Selecting from crystals that contain arsenic by transverse speed of sound

The task: find one of 13 crystals that contain arsenic whose transverse speed of sound is 1.4 km/s, within 0.1 km/s. We calculate candidates one by one with MACE-MPA-0 in MACE. The table below shows the mean nearest-neighbour distance for each candidate, taken from earlier calculations.

| candidate | structure | mean nearest-neighbour distance (Å) |
|---|---|---|
| Mg3Si2GeAs6 | P31m | 2.4265 |
| ScAsO4 | Cmmm | 1.8950 |
| GaIn5SbAs5 | P3m1 | 2.6494 |
| Cd3As2 | Ia-3 | 2.6913 |
| Al4Bi3AsO12 | R3m | 1.9218 |
| Ca4BiAs | I4mm | 3.1369 |
| BiSb6As | R3m | 2.8656 |
| Al2InAs3 | Cm | 2.5050 |
| Be2GeSnAs4 | I-4 | 2.3442 |
| InAs | zinc blende | 2.6827 |
| AlGa4As5 | Imm2 | 2.4788 |
| Nb2AsP | Pmm2 | 2.5563 |
| Ca4AsPO | I4mm | 2.5668 |

For crystals that contain arsenic, earlier results link the two properties: when the mean nearest-neighbour distance is larger, the transverse speed of sound is mostly lower. We choose candidates with this in mind.

Be2GeSnAs4 goes first. It gives 2.7 km/s.

We need a lower value, so we move to a larger mean nearest-neighbour distance. BiSb6As has 2.8656 Å and gives 1.4 km/s.

This is within the tolerance of the target, and the search stops after two runs.